There are 12 crystals that contain hafnium to choose from, and the goal is a band gap of 5.650 eV within 0.200 eV. Candidates are calculated in turn with PBE in Quantum ESPRESSO 7.5. The mean atomic mass is already known for every candidate and is listed below.

| candidate | structure | mean atomic mass (u) |
|---|---|---|
| ZrHf3O8 | Pmm2 | 62.89 |
| ScHf4N5 | I4/m | 82.90 |
| HfSi6C7 | R3m | 30.79 |
| HfSi2GeO8 | P-1 | 36.27 |
| ZrHfSn2O6 | P4/mmm | 60.31 |
| ZrHf2CrC4 | C2/m | 68.53 |
| HfCrN2 | P-6m2 | 64.62 |
| Ba3ZrHf2O9 | Cmmm | 66.95 |
| Hf4Mo3C3N4 | I4mm | 78.13 |
| HfSe2 | I4_1/amd | 112.14 |
| Li8HfO6 | R-3 | 22.00 |
| HfO2 | P6_422 | 70.16 |

In earlier results for crystals that contain hafnium, the mean atomic mass and the band gap mostly move in opposite directions. A higher mean atomic mass therefore points to a smaller band gap, and that guides the choice. The first candidate is Ba3ZrHf2O9, with a band gap of 3.457 eV. That is too low, so the next pick has a lower mean atomic mass: HfSi2GeO8, with 36.27 u. It gives 2.505 eV. The value for HfSi2GeO8 went away from the target despite its mean atomic mass, so that property alone does not settle it. The search goes on from here. To bring the value up, the next candidate has a lower mean atomic mass: Li8HfO6 (22.00 u). The result is 5.523 eV. This is close enough to 5.650 eV, and the search ends here after three runs.